The aim here is to find the share of S replaced by Te at which Zn4SeS3 (Amm2) has a lattice parameter b of 7.67 Å, to within 0.04 Å, using PBEsol in VASP 6.6.1. Runs are only possible at the following settings: 0, 33.3, 66.7 and 100 %.

Our first run is at 66.7 % and gives 8.20 Å.

The value is above the target. One run alone cannot tell us the direction, so we try 33.3 % next and obtain 7.95 Å.

The last step went the right way but not far enough, so we continue to 0 %. It gives 7.68 Å.

The result falls within the tolerance, which completes the search in three runs.